## Screening crystals of space group P2/m for a target mean nearest-neighbour distance

We look for a crystal with a mean nearest-neighbour distance of 2.3511 Å, within 0.0300 Å, among 10 crystals of space group P2/m. Each candidate is calculated separately with r2SCAN+rVV10, using VASP.

For all candidates, the mean atomic mass is known in advance, as shown below.

```
candidate,mean atomic mass (u)
HfPdTe4,132.55
TlCu7O4,59.43
YAlGa2N4,38.92
NbW3,161.11
VPtS4,62.38
TaPtS4,84.05
HfSnS4,70.91
NbPtSe4,100.64
HfTiS4,59.10
Sb4Te3Se3,110.68
```

The search is guided by a trend seen in earlier results for crystals of space group P2/m, where a higher mean atomic mass mostly comes with a larger mean nearest-neighbour distance.

The first candidate is YAlGa2N4, and its mean nearest-neighbour distance comes out as 2.0952 Å. The value is below the target. The next candidate therefore has a higher mean atomic mass: HfSnS4, at 70.91 u, gives 2.5435 Å. Joining the last two results with a straight line points to a mean atomic mass of about 57.18 u. Among those still untried, HfTiS4 (59.10 u) is nearest, and its result is 2.4559 Å. The search for a crystal with a target of 2.3511 Å stops here without a result. Judging from the computed values and the guiding rule, such a crystal would need a mean atomic mass between 38.92 u and 59.10 u, and no candidate left to try lies in that interval. The nearest value came from HfTiS4, which reached 2.4559 Å.